### Target volume per atom within crystals of space group R-3m that contain lithium

The task is to find, among 11 crystals of space group R-3m that contain lithium, one whose volume per atom is 20.250 Å³ within 0.600 Å³. Calculations use PBEsol in VASP, one crystal at a time.

The candidates and their known mean atomic masses:

| candidate | mean atomic mass (u) |
|---|---|
| Li3Ni3AgO8 | 28.85 |
| LiPd | 56.68 |
| LiIn | 60.88 |
| Li4Au | 44.95 |
| LiSbSe2 | 71.66 |
| Li4Co3NiO8 | 24.45 |
| LiSn2As2 | 78.84 |
| Li2Pt3 | 119.82 |
| LiVO2 | 22.47 |
| Li | 6.94 |
| Li2Cr3SO8 | 23.57 |

Earlier results show a pattern for crystals of space group R-3m that contain lithium. Those with a higher mean atomic mass mostly also have a larger volume per atom, which guides the next pick.

First: LiSbSe2, with a volume per atom of 22.398 Å³. The result exceeds the target, so the search moves to a lower mean atomic mass: LiIn (60.88 u) yields 20.727 Å³. This crystal is the one looked for, found after two runs.